**LaS (rock salt): adjusting the pressure to set the volume per atom**

The question is at which pressure the volume per atom of LaS (rock salt) reaches 25.31 Å³, within 0.06 Å³. I answered it with PBE calculations in SIESTA 5.4.2. Calculations can only be done at 0, 1, 2 and 3 GPa.

At 0 GPa, the first calculation gives 25.73 Å³.
So far the value is too high. The next setting follows from the fact that pressure lowers the volume per atom, which points to 2 GPa. Its result is 25.12 Å³.
From the last two runs, a linear estimate lands at about 1.4 GPa. At 1 GPa, the closest setting available, the result is 25.43 Å³.
No available setting hits 25.31 Å³ within the tolerance. The target falls between 1 GPa and 2 GPa, and of these 1 GPa comes closest with 25.43 Å³. Linear interpolation between them puts the target at roughly 1.4 GPa.